Calculations in FLEUR MaX-R8.1 with PBE are used here. They should find the biaxial strain in the (001) plane at which NbC (rock salt) reaches a Fermi velocity of 8.284 ×10⁵ m/s, within 0.010 ×10⁵ m/s. The geometry was not relaxed here. That step used PBEsol beforehand. Each run must use one of the listed settings. These are -2.4, -1.6, -0.8 and 0 %.

The first run, at -2.4 %, gives 8.444 ×10⁵ m/s. At the end of the range, the first run gave a value that is too high. That leaves settings on one side only. Next is -0.8 %, which gives 8.283 ×10⁵ m/s. This is within the tolerance. The search ends. Between the runs, an interpolation puts exactly 8.284 ×10⁵ m/s at about -0.810 %.